Using MACE with MACE-MPA-0, we search for the share of Se replaced by S that brings the lattice parameter a of CaSeO3 (Pnma) to 6.606 Å within 0.005 Å. The accessible settings are restricted to 0, 25, 50, 75 and 100 %.

Starting at 50 % gives 6.595 Å.
A second point is needed, as the value is too low and its trend unknown. At 75 %, it is 6.608 Å.
This satisfies the tolerance, and the search is complete after two runs.